### The search for a given electron affinity among films with (010) faces

This section searches 11 films with (010) faces for one whose electron affinity equals 2.145 eV, allowing a deviation of 0.100 eV. Each candidate is calculated separately in SIESTA with PBE+D3(BJ). Structural relaxation had been carried out beforehand with PBEsol, and the resulting structures were used without further change. For each candidate, the band gap has been determined in previous calculations, as summarised in the table below.

| candidate | crystal structure | film | band gap (eV) |
|---|---|---|---|
| AlIn2P3(010) | Imm2 | 12.2 Å | 1.307 |
| Si2GeN4(010) | P2_1/m | 4.4 Å | 0.639 |
| CsPbBr3(010) | Pnma | 6.8 Å | 3.506 |
| Al4AsP3(010) | Cm | 7.8 Å | 1.292 |
| AlGa2As3(010) | Cm | 18.1 Å | 0.958 |
| GaIn4AsP4(010) | Cm | 8.2 Å | 1.288 |
| La2S2O(010) | Pnma | 4.1 Å | 2.647 |
| MgZn2CdO4(010) | Cm | 6.6 Å | 1.596 |
| Si3GeO8(010) | Immm | 9.0 Å | 2.946 |
| LiAuTe4(010) | P2/c | 4.4 Å | 0.859 |
| ZnCdHg4Se6(010) | Cm | 19.2 Å | 0.514 |

The choice of candidates draws on earlier results for films with (010) faces, which indicate that a larger band gap mostly goes together with a smaller electron affinity.

The search begins with MgZn2CdO4(010), for which the calculation gives 4.176 eV.

Since the result exceeds the target, the next candidate is chosen with a larger band gap. This is CsPbBr3(010), with a band gap of 3.506 eV, and its calculation yields 2.165 eV.

The result matches the target of 2.145 eV within the tolerance, so this crystal is identified as the one sought.